The question is which pressure gives BaMoO4 (I4_1/a) a mean nearest-neighbour distance of 1.922 Å, to within 0.002 Å. I answered it with PBEsol calculations in VASP. Runs are only available at 0, 3, 6 and 12 GPa.

A first run at 6 GPa gives 1.912 Å. Since pressure usually brings the atoms closer together and the value so far is too low, 0 GPa is the next setting to try. It gives 1.932 Å. Drawing a straight line through the last two results gives about 3.0 GPa. At 3 GPa, the closest setting, the result is 1.921 Å. That is close enough, so the search stops after three runs.